Question: at which biaxial strain in the (001) plane does the mean nearest-neighbour distance of Hf2TiS6 (C2/m) reach 2.484 Å, within 0.001 Å? We answer this with PBE+D3(BJ) calculations in VASP. The list of possible settings is fixed: -2, -1, 0, +1 and +2 %. Runs at other settings are not possible.

Starting point: +2 %. This gives 2.486 Å. The last result is too high. The relevant physics is that stretching a crystal usually moves its atoms apart. +1 % lies on the side this suggests. Its result is 2.479 Å. +1 % and +2 % are neighbours among the available settings. Their results bracket the target of 2.484 Å. Neither result is close enough. The better of the two is +2 %, which gives 2.486 Å. On a straight line between them, the target would sit at about +1.7 %.